Finding the pressure that gives WP2 (C2/m) a chosen lattice parameter c

The goal is a lattice parameter c of 7.4057 Å for WP2 (C2/m), with a tolerance of 0.0030 Å. We vary the pressure and calculate each case with PET-OMat-S in UPET. Not every setting can be computed. The runs are limited to 0, 1.5, 3, 4.5 and 6 GPa.

The search begins at 0 GPa, and this run gives 7.4463 Å. Here the result is too high. Since pressure usually shortens the lattice parameters, we can tell where to look rather than guess. The next run uses 3 GPa, and it yields 7.4182 Å. Following the straight line through the last two runs leads to about 4.3 GPa. So the next run is at 4.5 GPa, which yields 7.4040 Å. That value is near enough to the target, so we stop after three runs.

The runs described so far are gathered below. Each row is one run, listed in the order in which it was made.

```
pressure (GPa)	c (Å)
0	7.4463
3	7.4182
4.5	7.4040
```